**Finding the biaxial strain in the (10-10) plane that gives Fe2Mo (P6_3/mmc) a target mean nearest-neighbour distance**

The goal is a mean nearest-neighbour distance of 2.4341 Å, within 0.0006 Å, for Fe2Mo (P6_3/mmc), and the setting we vary is the biaxial strain in the (10-10) plane. All runs use PET-OMat-S in UPET. Runs are only possible at the following settings: 0, +1, +2 and +3 %.

The first run, at 0 %, gives 2.4460 Å. The first run used the setting at the very end of the range, and its result came out too high. That leaves only the settings on one side of it, so the next run used +2 %, which gave 2.4400 Å. The value changed the right way but fell short, so we push on to +3 %, which yields 2.4345 Å. With that, the result sits within the tolerance of the target, and the search closes after three runs.

The runs discussed so far are summarised below, from first to last.

```
strain (%)	mean nearest-neighbour distance (Å)
0	2.4460
2	2.4400
3	2.4345
```